At what pressure does the mean nearest-neighbour distance of Ti5Nb2C3N4 (R3m) come to 2.1341 Å, give or take 0.0020 Å? This search answers the question with PBE calculations run in VASP 6.6.1. Runs are available at 0, 4, 8 and 16 GPa and at no other settings.

The search opens with a run at 0 GPa, which gives 2.1526 Å.
The value obtained so far is too high. Since pressure usually brings the atoms closer together, the next run uses 4 GPa, which gives 2.1427 Å.
Fitting a straight line through the last two runs, we expect the target near 7.5 GPa. The closest setting available is 8 GPa, and there the result is 2.1334 Å.
This is within the tolerance, so the search is complete.